# Finding the biaxial strain in the (001) plane that gives Gd2O3 (C2/m) the right mean nearest-neighbour distance

This search looks for the biaxial strain in the (001) plane that brings the mean nearest-neighbour distance of Gd2O3 (C2/m) to 2.2578 Å, to within 0.0010 Å, using rigid-ion Morse in LAMMPS 22 Jul 2025. Because runs can only be performed at -3.6, -2.4, -1.2 and 0 %, the question comes down to choosing among these settings.

Starting at 0 %, the calculation returns 2.2730 Å. So far the result is too high. Physics offers a guide here: stretching a crystal usually moves its atoms apart. Following that hint, the next run uses -2.4 % and yields 2.2577 Å. That is within the tolerance, so the search ends there, after two runs.